### BaCaTi2O6 (P4/mmm): choosing the biaxial strain in the (110) plane to obtain a given band gap

Calculations with VASP 6.6.1, using r2SCAN, are employed to determine the biaxial strain in the (110) plane at which the band gap of BaCaTi2O6 (P4/mmm) equals 1.92 eV to within 0.03 eV. Calculations are, however, available only at 0, +1.5, +3 and +4.5 %, so the answer must be drawn from these settings alone.

Starting at 0 %, one obtains 2.25 eV. +1.5 % is taken next, because the first run, made at the outermost setting, returned a value that was too high and so left only one direction open. The value at +1.5 % is 2.13 eV.

A linear estimate from the last two points places the target near +4.1 %, so the next run is at +4.5 %, the closest setting available. It gives 1.85 eV. With the target enclosed by the runs at +1.5 % and +4.5 %, the calculation is repeated at +3 %, which gives 2.00 eV. The available settings do not permit the target to be met. The results for +3 % and +4.5 %, which are neighbours, lie on either side of 1.92 eV, yet each misses it by more than the tolerance. +4.5 % gives the closest value, 1.85 eV. A straight line between the two results crosses the target at around +3.8 %.